The question was at which biaxial strain in the (001) plane the density of NaHO (P2_1/m) comes to 2.054 g/cm³, within 0.006 g/cm³. We answered it with r2SCAN calculations in the unnamed plane-wave code. No setting other than -2, -1, 0, +1 and +2 % is accessible to the calculations.

A first calculation at 0 % yielded 2.114 g/cm³. So far the result is too high. It is known that stretching a crystal usually lowers its density. The search therefore moves to +1 %. There the value is 2.083 g/cm³.

Drawing a straight line through the last two results gives about +1.9 % for the target. The closest setting available, +2 %, gave 2.058 g/cm³. The run at +2 % gave 2.058 g/cm³, which meets the target of 2.054 g/cm³. The search took three runs.